## Choosing the pressure for a target mean nearest-neighbour distance in Mo (bcc)

We want to know at what pressure the mean nearest-neighbour distance of Mo (bcc) comes to 2.702 Å, give or take 0.003 Å. To find out, we run PBE in Quantum ESPRESSO. The available settings are 0, 5, 10 and 20 GPa. Nothing in between can be computed.

We start at 0 GPa and get 2.736 Å. The result so far is too high. Since pressure usually brings the atoms closer together, the next run uses 5 GPa, which gives 2.719 Å. A linear estimate from the last two runs points to about 10.0 GPa. We take 10 GPa, the closest available setting, and get 2.704 Å. This value is close enough to the target, and we stop after three runs.